Finding the biaxial strain in the (0001) plane that gives PtRu (R-3m) the density I want

To find the biaxial strain in the (0001) plane at which PtRu (R-3m) has a density of 16.97 g/cm³ (within 0.02 g/cm³), I ran a series of PET-MAD-S 1.6 calculations with UPET 0.3.1. We can run the calculation at -0.5, 0, +0.5 and +1 % and at no other setting.

At 0 %, the first result is 17.19 g/cm³. At this point the result is too high. We know that stretching a crystal usually lowers its density, so the search moves to +0.5 %, and that run gives 17.08 g/cm³. From a straight line through the last two runs, the target should be met at around +1.00 %. The closest setting is +1 %, and it gives 16.96 g/cm³. This is close enough to the target of 16.97 g/cm³, and the search ends after three runs.